The task here is to find, among 14 crystals that contain aluminium, a crystal whose minimum direct gap is 5.9 eV within 0.2 eV. Each candidate is calculated in turn with PBEsol in the unnamed code.

The following table gives the shortest interatomic distance for each candidate. All values come from earlier calculations.

```
candidate,structure,shortest distance (Å)
Al3BC,P6_3/mmc,2.00
AlP,zinc blende,2.37
AlBiO3,R3c,1.88
AlAs,zinc blende,2.46
AlBiO3,cubic perovskite,1.88
AlTlF4,P4/mmm,1.78
AlN,zinc blende,1.90
AlSb,zinc blende,2.67
AlZnInO4,R3m,1.88
AlAs,wurtzite,2.46
AlN,P4_2/mnm,1.87
TaAlO4,C2/m,1.81
AlBO3,R-3c,1.38
Al2O3,corundum,1.86
```

Earlier results for crystals that contain aluminium show that those with a larger shortest interatomic distance mostly have a smaller minimum direct gap. We use this to guide the choice among the candidates.

We begin with AlAs (zinc blende), whose minimum direct gap comes out at 1.9 eV.

This is too low, so the next candidate should have a smaller shortest interatomic distance. We take AlTlF4, with a shortest interatomic distance of 1.78 Å, and obtain 4.3 eV.

Since the value is too low, we choose AlBO3, which has a smaller shortest interatomic distance of 1.38 Å. The calculation yields 5.9 eV.

Since the result falls within the tolerance, the search ends with this crystal.